### The minimum direct gap across crystals of space group R-3m and the search for a match

Our target is a minimum direct gap of 1.837 eV, within 0.100 eV, among 14 crystals of space group R-3m. Candidates are calculated one at a time with LDA in SIESTA.

Each candidate's mean nearest-neighbour distance is already available from earlier calculations, and we list these values here.

| candidate | mean nearest-neighbour distance (Å) |
|---|---|
| PbBi6S10 | 2.80 |
| TlBiTe2 | 3.18 |
| Pb2SeS | 2.97 |
| LiAgCl2 | 2.57 |
| HfIN | 2.42 |
| As2S3 | 2.53 |
| Sc3GaN4 | 2.18 |
| SrCdF4 | 2.33 |
| Mg6As3P | 2.61 |
| NaTaN2 | 2.18 |
| Sc2AlIn2N5 | 2.20 |
| InAlN2 | 2.13 |
| MgTiN2 | 2.09 |
| MgHfN2 | 2.20 |

For crystals of space group R-3m, earlier results indicate that the minimum direct gap is mostly smaller where the mean nearest-neighbour distance is larger. We rely on this when choosing candidates.

1. Calculating InAlN2 first, we find a minimum direct gap of 2.233 eV.
2. This is too high, so we turn to a crystal with a larger mean nearest-neighbour distance: Sc2AlIn2N5, whose mean nearest-neighbour distance is 2.20 Å. It gives 1.897 eV.

This meets the target of 1.837 eV within the tolerance, so the search ends with this crystal.